Here is how I found the pressure at which InP (zinc blende) has a linear thermal expansion coefficient at 300 K of 3.2 ×10⁻⁶/K, to within 0.2 ×10⁻⁶/K. All runs were done with PBEsol in Quantum ESPRESSO 7.5. I should add that I can only run the calculations at 0, 2, 4 and 6 GPa and at nothing in between.

To begin with I tried 6 GPa, which gave 0.9 ×10⁻⁶/K. Because the run at the end of the range already gave too low a value, the remaining candidates all lay on one side of it. Of those, 4 GPa was next, and it gave 2.0 ×10⁻⁶/K.

From a linear estimate based on the last two runs, the target should lie near 1.8 GPa, so I went to the nearest available setting, 2 GPa, and got 3.1 ×10⁻⁶/K. Since this lies within the tolerance, the search was complete after three runs.

Below is the full list of those runs, kept in the order in which they were made.

| pressure (GPa) | linear thermal expansion at 300 K (×10⁻⁶/K) |
|---|---|
| 6 | 0.9 |
| 4 | 2.0 |
| 2 | 3.1 |